Finding a target effective hole mass among crystals of space group Cm that contain oxygen

Among 16 crystals of space group Cm that contain oxygen, we look for one whose effective hole mass is 3.469 mₑ, to within 0.100 mₑ. Each candidate is calculated separately with r2SCAN, using GPAW 26.7.0.

The following table gives the band gap for each candidate, as obtained in earlier calculations.

```
candidate   band gap (eV)
Ta3NbN4O4           2.386
Zn3CdO4             0.744
TaNbAl2O8           4.127
MgZnAl4O8           4.109
Sc2AlInO6           4.181
MgZn6CdO8           1.281
Zr2Si2SO7           3.262
TaNb3N4O4           2.117
Ba2SrTi3O9          2.553
ZrSi2GeO8           4.413
MgZnGe2O4           1.404
ZrSnPb2O6           3.023
ZrHf2TiO8           3.345
Ti2SnPb3O9          2.676
MgZn7O8             1.540
Ta2O5               3.580
```

In earlier results for crystals of space group Cm that contain oxygen, crystals whose band gap is larger mostly have an effective hole mass that is larger. This gives us a reasonable order in which to try the candidates. We start the search with ZrHf2TiO8 and obtain 2.904 mₑ. This is too low, so we turn to a crystal with a larger band gap: MgZnAl4O8, whose band gap is 4.109 eV. It gives 3.435 mₑ. The result lies within the tolerance, which makes this the crystal sought. No further candidates need to be checked.